### Determination of the uniaxial strain along x at which SnO2 (rutile) reaches a target band gap

Objective: find the uniaxial strain along x at which the band gap of SnO2 (rutile) reaches 0.68 eV within 0.01 eV. Each run is a PBE calculation in the unnamed plane-wave code. Runs are available only at the following settings: -3, -1.8, -1.2, -0.6 and 0 %.

At −3 %, the calculated value is 0.98 eV. The first run used a setting at one end of the available range and gave a value above the target. Only settings on one side remain. The next run uses −1.2 % and gives 0.79 eV. A straight line through the last two runs reaches the target at about −0.16 %. The nearest available setting is 0 %, which gives 0.68 eV. At 0 %, with 0.68 eV, the condition is fulfilled, and the search ends after three runs.